Among 8 crystals of space group I-42d, one with a band gap of 4.14 eV, within 0.03 eV, was sought. Candidates were calculated one after another with PBE+D3 in GPAW. Before these calculations, the structures were relaxed with PBEsol.

The table below gives the known mean atomic mass of every candidate.

```
candidate  mean atomic mass (u)
InAlN2                       42
InCuSe2                      84
ZnSnP2                       62
Ga2AsP                       61
MgCdSe2                      74
ZnCl2                        45
MgSiAs2                      51
AlCuSe2                      62
```

Earlier data on crystals of space group I-42d linked a higher mean atomic mass with a smaller band gap in most cases. This relation, limited to crystals of space group I-42d, directed the search.

Candidate 1, Ga2AsP, gave a band gap of 1.24 eV.

The result lay below the target. The next candidate, ZnCl2, had a lower mean atomic mass (45 u) and gave 4.16 eV.

This crystal met the target, so the search stopped here.